### Dependence of the volume per atom of Y2Sc3N5 (C2/m) on strain along [100] under uniaxial stress

Aim: to find the strain along [100] under uniaxial stress at which the volume per atom of Y2Sc3N5 (C2/m) reaches 12.697 Å³, within 0.020 Å³. Method: PBEsol calculations in VASP. Calculations can be carried out at the following settings only: -3, -1.5, 0, +1.5 and +3 %.

Starting at 0 %, the calculation yields 12.470 Å³. At this stage the result is too low, and stretching a crystal usually gives it more volume. Setting +3 % is therefore run next. It gives 12.708 Å³. The result agrees with the target of 12.697 Å³ to within the tolerance, so the search is complete after two runs. By interpolation between the runs, the setting for exactly 12.697 Å³ is about +2.86 %.